A band gap of 1.457 eV, within 0.100 eV, is to be found among 11 crystals that contain sulfur. Calculations with HSE06@PBE in GPAW 26.7.0 are carried out for one candidate at a time. The structures used here had previously been relaxed with PBE. The mean atomic mass of each candidate is already known and is listed in the table below.

| candidate | structure | mean atomic mass (u) |
|---|---|---|
| MgZn3S4 | P3m1 | 44 |
| Zn2CdS3 | I-4m2 | 57 |
| Cd2SeS | Pmn2_1 | 84 |
| SnPb2Se2S | P3m1 | 121 |
| MgS | rock salt | 28 |
| Zn2CdS3 | Imm2 | 57 |
| LuAl2GaS6 | R3 | 49 |
| MgCdS2 | R3m | 50 |
| KLi2PS4 | I-42m | 27 |
| Li2Be2SiS | P4mm | 15 |
| MgSO4 | Cmcm | 20 |

For crystals that contain sulfur, a higher mean atomic mass has mostly been found to go with a smaller band gap in earlier results, and the choice of the next candidate is guided accordingly. The first candidate is KLi2PS4, for which a band gap of 3.573 eV is obtained. Since the value exceeds the target, a candidate with a higher mean atomic mass is chosen, namely Zn2CdS3 (I-4m2) (57 u). The calculation yields 2.571 eV. A linear estimate from the last two results puts the target at a mean atomic mass of about 90 u. The closest remaining candidate is Cd2SeS (84 u), for which 1.445 eV is obtained. The target of 1.457 eV is met within the tolerance, and the search among the crystals ends here.